The task is to find the share of Li replaced by Na that brings the density of LiLuRhSb (F-43m) to 9.73 g/cm³, within 0.02 g/cm³. Each run is a calculation with PBEsol in VASP 6.6.1. The choice of setting is limited. A run can be made at 0, 33.3, 66.7 and 100 % only.

At 0 %, the starting point, the value is 9.89 g/cm³. The value from the first run is too high. That run used the outermost setting, so nothing lies further in that direction. We therefore turn to 66.7 %, and obtain 9.57 g/cm³. A straight line through the last two runs reaches the target at about 33 %. The nearest available setting is 33.3 %. It gives 9.73 g/cm³. The result is close enough to 9.73 g/cm³. The search is complete after three runs.